Search over pressure for Pt (fcc). Goal: mean nearest-neighbour distance = 2.8009 Å within 0.0010 Å. Runs: PET-OMat-S, UPET. Runs are available only at 0, 1.5, 3 and 6 GPa.

First run at 0 GPa gives 2.8062 Å. Value so far is too high. Since pressure usually brings the atoms closer together, the next setting is 3 GPa, which gives 2.7962 Å.

From a linear fit to the last two runs, target near 1.6 GPa. Closest setting 1.5 GPa gives 2.8013 Å. The result is close enough to 2.8009 Å. Search ends.